Setting the shear strain between [001] and [110] to hit a target minimum direct gap for MgO (rock salt)

The minimum direct gap of MgO (rock salt) should come to 4.527 eV, within 0.009 eV. I searched for the shear strain between [001] and [110] that does this, using WC in FLEUR MaX-R8.1. The structures were relaxed first, with r2SCAN. These calculations used them as they were. Keep in mind that the settings are limited to 0, +1.5, +3 and +4.5 %.

I started at 0 %. That gave 4.715 eV. The first run used a setting at one end of the range, and its value was too high. So only settings on one side are left. Next I tried +1.5 %. It gives 4.656 eV. A straight line through the last two runs reaches the target at about +4.8 %. The nearest available setting is +4.5 %. It gave 4.525 eV. This lies within the tolerance of the target. The search took three runs.